The question was at which biaxial strain in the (0001) plane the maximum atomic spin moment of Li3Fe3PdO8 (R-3m) comes to 3.778 μB, within 0.005 μB. I answered it by calculations with PBEsol in Quantum ESPRESSO 7.5. Please keep in mind that the runs are restricted to -1.6, -0.8, 0, +0.8 and +1.6 %.

At 0 %, the first calculation gave 3.759 μB. Since the value was too low and the direction was not yet known, I made a second run at +1.6 %, obtaining 3.792 μB. A linear estimate from the last two runs places the target at about +0.92 %. I ran the nearest available setting, +0.8 %, and obtained 3.778 μB. As this is within the tolerance, no further runs were needed. The search took three runs in total.